### Finding a wanted maximum zone-centre phonon frequency without LO shift among crystals of space group P4/nmm

I sought, among 11 crystals of space group P4/nmm, a crystal with a maximum zone-centre phonon frequency without LO shift of 436 cm⁻¹ within 7 cm⁻¹. The maximum zone-centre phonon frequency without LO shift was computed with PBE+D3(BJ) in the unnamed code, one candidate at a time. Earlier calculations provide the volume per atom of every candidate, and I collect them here.

| candidate | volume per atom (Å³) |
|---|---|
| LaBiS2O | 22.50 |
| MnS | 16.10 |
| YBiS2O | 21.07 |
| ZnSe | 21.56 |
| CuSnO2 | 14.43 |
| ScBiS2O | 19.78 |
| ZnSnO2 | 14.84 |
| LaBiTe2O | 28.65 |
| LiHO | 8.41 |
| SnO | 17.52 |
| BaBiS2F | 24.42 |

Earlier results for crystals of space group P4/nmm show that those with a larger volume per atom mostly have a lower maximum zone-centre phonon frequency without LO shift. I use this to guide the choice of the next candidate.

The search starts with CuSnO2. Its maximum zone-centre phonon frequency without LO shift is 545 cm⁻¹.

This is too high, so I turned to a crystal with a larger volume per atom: ZnSnO2, whose volume per atom is 14.84 Å³. It gives 526 cm⁻¹.

As the value is too high, I went on to MnS, whose volume per atom of 16.10 Å³ is larger. The calculation gives 431 cm⁻¹.

This crystal is the one sought, and three runs were enough to find it.